Target minimum direct gap in crystals that contain zinc: candidate search

12 crystals that contain zinc are candidates. Goal: minimum direct gap 3.052 eV within 0.100 eV. The minimum direct gap of each is computed in turn with vdW-DF-cx in SIESTA. Before these calculations, all structures had been relaxed with PBEsol.

Candidates and their known mean atomic mass:

| candidate | structure | mean atomic mass (u) |
|---|---|---|
| ZnSiO3 | R32 | 28.3 |
| ZnSnO3 | R32 | 46.4 |
| Mg3ZnO4 | R-3m | 25.3 |
| Na2Zn2SeC | P4mm | 44.6 |
| ScZnAlO4 | R3m | 28.8 |
| ZnGeO3 | R32 | 37.2 |
| ZnCdW2O8 | P2 | 56.1 |
| MgZnSe2 | P6_3mc | 61.9 |
| MgZn2CdS4 | R3m | 49.5 |
| NaZnAs | P4/nmm | 54.4 |
| Mg2Zn3CdO6 | Cm | 37.8 |
| MgZnO2 | P4mm | 30.4 |

For crystals that contain zinc, earlier results indicate that minimum direct gaps mostly fall as mean atomic masses rise. Candidates are chosen accordingly.

1. Starting with NaZnAs, the calculation gives 0.572 eV.
2. Below target. ZnSiO3, whose mean atomic mass is lower at 28.3 u, gives 3.797 eV.
3. A straight line through the last two results puts the target at a mean atomic mass of about 34.3 u. Nearest among those left: ZnGeO3 (37.2 u), giving 1.888 eV.
4. By a linear estimate from the last two results, the target lies at about 31.8 u in mean atomic mass. Next is MgZnO2 (30.4 u): 3.005 eV.

This crystal satisfies the search for 3.052 eV. Total: four runs.